Which of these 11 films with (11-20) faces that contain oxygen has an electron affinity of 2.68 eV, within 0.10 eV? The electron affinity is calculated for one candidate at a time with HSE06 in the unnamed plane-wave code. Before the calculations, each structure was relaxed with PBEsol. For reference, the table below gives the band gap of the candidates, taken from earlier calculations.

\begin{tabular}{lrrr}
\hline
candidate & crystal structure & film & band gap (eV) \\
\hline
Gd2O3(11-20) & P-3m1 & 7.4 Å & 3.7 \\
La2MgHfSeO5(11-20) & – & 11 Å, Se at the surface & 3.8 \\
La2MgHfSO5(11-20) & – & 11 Å, S at the surface & 4.2 \\
CoAgO2(11-20) & P6\_3/mmc & 7.1 Å & 1.8 \\
ScGaO3(11-20) & R3c & 10.3 Å & 4.8 \\
Sc2O3(11-20) & P-3m1 & 10.1 Å & 4.4 \\
La2MgHfO6(11-20) & – & 11 Å, O at the surface & 5.2 \\
MgGaInO4(11-20) & R3m & 8.4 Å & 3.3 \\
Mg2ZnO3(11-20) & P-3m1 & 9.0 Å & 2.9 \\
Cd2H2BrClO2(11-20) & P3m1 & 9.2 Å & 4.0 \\
MgPbO3(11-20) & R3c & 5.4 Å & 2.0 \\
\hline
\end{tabular}

The choice is guided by earlier results for films with (11-20) faces that contain oxygen. There, crystals with a larger band gap mostly had a smaller electron affinity.

1. First up is Gd2O3(11-20), with an electron affinity of 1.26 eV.
2. That is below the target. A crystal with a smaller band gap should help, so Mg2ZnO3(11-20) (2.9 eV) is next, giving 2.66 eV.

This is the one. No further candidates are needed.